For GaInO3 (R-3), the biaxial strain in the (0001) plane is sought at which the mean nearest-neighbour distance equals 2.002 Å within a tolerance of 0.002 Å. The calculations are done with PBEsol in VASP 6.6.1. Runs are possible at -2.4, -1.2, 0, +1.2 and +2.4 %, and at no intermediate or other setting.

The search begins at 0 %, where the result is 1.988 Å. With the value too low, the choice of the next setting follows from physics: stretching a crystal usually moves its atoms apart. The run at +1.2 % gives 2.001 Å. The result agrees with the target of 2.002 Å within the tolerance, so the search is complete after two runs.